### Finding the biaxial strain in the (001) plane that gives Zr3TiO8 (I-42m) the wanted volume per atom

At which biaxial strain in the (001) plane does the volume per atom of Zr3TiO8 (I-42m) reach 10.80 Å³, within 0.02 Å³? I ran PBEsol calculations in VASP to find out. The runs are limited to the following settings: -0.8, 0, +0.8 and +1.6 %.

The first calculation, at 0 %, gives 10.92 Å³.

Stretching a crystal usually gives it more volume. Given that the value is too high, -0.8 % is the sensible next setting, and it gives 10.80 Å³.

Close enough to the target of 10.80 Å³. Done after two runs.